Searching crystals that contain cadmium for a target formation energy

Which of 9 crystals that contain cadmium has a formation energy of -0.400 eV/atom, within 0.030 eV/atom? The formation energy is calculated with r2SCAN in VASP 6.6.1, one candidate at a time. Earlier calculations provide these mean nearest-neighbour distances for the candidates:

```
candidate            mean nearest-neighbour distance (Å)
Cd3SnTe2S2 (P4/mmm)                                 2.86
CdCu2SnSe2S2 (P1)                                   2.38
CdHgO2 (P4/nmm)                                     2.36
GaIn3Cd2O8 (R-3m)                                   2.10
Cd6Te3Se2S (C2/m)                                   2.79
Li2CdSnS4 (I-42m)                                   2.43
CdCu2SnSe4 (Ama2)                                   2.45
TiCdN2 (P3m1)                                       2.09
Ga2CdGeAs4 (I-42m)                                  2.47
```

Among crystals that contain cadmium, earlier results link a larger mean nearest-neighbour distance to a higher formation energy in most cases. The search uses this. The search starts with CdHgO2, which gives -0.747 eV/atom. Too low, so the search moves to a larger mean nearest-neighbour distance and takes Ga2CdGeAs4 (2.47 Å), which yields -0.294 eV/atom. A straight line through the last two results puts the target at a mean nearest-neighbour distance of about 2.44 Å. Of the remaining candidates, Li2CdSnS4 comes nearest, at 2.43 Å, and gives -1.025 eV/atom. The value falls short of the target, which points to a larger mean nearest-neighbour distance. CdCu2SnSe4, with 2.45 Å, gives -0.381 eV/atom. This is the crystal the search was looking for.